The ionisation energy of films with (11-20) faces that contain tellurium: a screening for a specified value

Among 12 films with (11-20) faces that contain tellurium, a crystal with an ionisation energy of 5.38 eV, within 0.05 eV, is sought. Candidates are calculated one after another with r2SCAN, using GPAW 26.7.0.

The following table gives, for each candidate, the band gap taken from earlier calculations.

<table>
<tr><th>candidate</th><th>crystal structure</th><th>film</th><th>band gap (eV)</th></tr>
<tr><td>GeSnTeSe(11-20)</td><td>R3m</td><td>4.2 Å</td><td>1.09</td></tr>
<tr><td>Cd2HgTe2Se(11-20)</td><td>P3m1</td><td>9.0 Å</td><td>1.36</td></tr>
<tr><td>Cd2TeSe(11-20)</td><td>P3m1</td><td>4.4 Å</td><td>2.56</td></tr>
<tr><td>CdTe(11-20)</td><td>wurtzite</td><td>11.5 Å</td><td>1.93</td></tr>
<tr><td>Zn2HgTe3(11-20)</td><td>P3m1</td><td>8.8 Å</td><td>1.65</td></tr>
<tr><td>Sn3TeSe2(11-20)</td><td>P-3m1</td><td>8.7 Å</td><td>0.92</td></tr>
<tr><td>ZnCdHgTe3(11-20)</td><td>P3m1</td><td>9.0 Å</td><td>1.57</td></tr>
<tr><td>MgZnTe2(11-20)</td><td>P3m1</td><td>6.6 Å</td><td>2.68</td></tr>
<tr><td>ScCuTe2(11-20)</td><td>P3m1</td><td>6.4 Å</td><td>0.72</td></tr>
<tr><td>InBiTe2(11-20)</td><td>R-3m</td><td>4.5 Å</td><td>0.74</td></tr>
<tr><td>YTeCl(11-20)</td><td>P6_3mc</td><td>8.5 Å</td><td>2.15</td></tr>
<tr><td>CdHg2Te3(11-20)</td><td>P3m1</td><td>9.2 Å</td><td>1.21</td></tr>
</table>

Earlier results show a trend for films with (11-20) faces that contain tellurium: those with a larger band gap mostly have a higher ionisation energy. Candidates are chosen with this in mind. The first candidate is GeSnTeSe(11-20), with a calculated ionisation energy of 4.94 eV. The result lies below the target. Moving to a larger band gap, the next candidate is CdTe(11-20) (1.93 eV), which gives 5.62 eV. On a linear estimate from the last two results, the target corresponds to a band gap of about 1.63 eV. The nearest remaining candidate is Zn2HgTe3(11-20), with 1.65 eV. It gives 5.37 eV. This satisfies the tolerance, so the crystal is the one sought. The search required three runs in total.